Among 11 crystals that contain manganese, the one with a formation energy of −0.531 eV/atom is to be found, to within 0.080 eV/atom. The candidates are calculated one at a time in VASP with PBE.

The table below gives the mean nearest-neighbour distance for each candidate, as obtained in earlier calculations.

| candidate | structure | mean nearest-neighbour distance (Å) |
|---|---|---|
| MnFePd | I4mm | 2.5621 |
| MnZnSn2O6 | R3 | 2.0704 |
| VMnP2 | P-3m1 | 2.3406 |
| MnFe3B4 | Pm | 1.9676 |
| Mn4ZnO8 | C2/m | 1.9469 |
| MgTi2MnO6 | R3 | 1.9260 |
| Li2MgMn3O8 | R-3m | 1.9301 |
| Mn3Ni5 | Im-3m | 2.4950 |
| BaMnPbBi | Imm2 | 3.1261 |
| MnAg7As4 | P-42m | 2.5716 |
| MnAlSn | P4/nmm | 2.6560 |

The choice of candidates can be guided by earlier results for crystals that contain manganese. In those, the formation energy was mostly higher when the mean nearest-neighbour distance was larger.

First, MnAg7As4 is calculated, and a value of 0.125 eV/atom is found. This result is too high, so a crystal with a smaller mean nearest-neighbour distance is chosen next: Mn3Ni5, whose mean nearest-neighbour distance is 2.4950 Å. It gives −0.035 eV/atom. A linear estimate from the last two results gives a mean nearest-neighbour distance of about 2.2575 Å for the target. Among those left, VMnP2 is nearest with 2.3406 Å. It gives −0.678 eV/atom. The search ends without a match. From the results obtained so far and the rule used to guide the search, the wanted crystal is expected to have a mean nearest-neighbour distance between 2.3406 Å and 2.4950 Å, but none of the untried candidates falls in that range. The closest result, −0.678 eV/atom, was obtained for VMnP2.